We search 12 films that contain magnesium for a surface energy of 0.824 J/m², within 0.060 J/m². Candidates are calculated one by one with PBE in the unnamed code.

We already know the mean nearest-neighbour distances from earlier calculations. They are:

\begin{tabular}{lrrr}
\hline
candidate & crystal structure & film & mean nearest-neighbour distance (Å) \\
\hline
ScAlMgO4(11-20) & R3m & 6.5 Å & 1.898 \\
MgZnSeS(11-20) & P3m1 & 12.1 Å & 2.400 \\
MgAl(11-20) & R-3m & 9.2 Å & 2.883 \\
MgSiP2(110) & I-42d & 4.1 Å & 2.241 \\
Mg2ZnCdO4(010) & Cm & 5.1 Å & 1.954 \\
MgHgTeSe(11-20) & R3m & 9.0 Å & 2.656 \\
MgO(110) & rock salt & 19.3 Å & 2.090 \\
Mg3ZnO4(11-20) & R-3m & 6.0 Å & 2.006 \\
Mg2Sn2As3(11-20) & R3m & 4.1 Å & 2.724 \\
MgZn4S5(11-20) & R3m & 3.9 Å & 2.275 \\
MgCd3O4(010) & Cm & 8.9 Å & 2.066 \\
MgZnO2(11-20) & P3m1 & 8.2 Å & 1.941 \\
\hline
\end{tabular}

Earlier results for films that contain magnesium link the two properties: a larger mean nearest-neighbour distance usually means a lower surface energy. We use this to choose.

1. Starting with ScAlMgO4(11-20), we obtain 1.142 J/m².
2. That is too high. So we take a crystal with a larger mean nearest-neighbour distance: MgCd3O4(010), at 2.066 Å. It gives 0.785 J/m².

The target was 0.824 J/m², and this crystal meets it. We stop after two runs.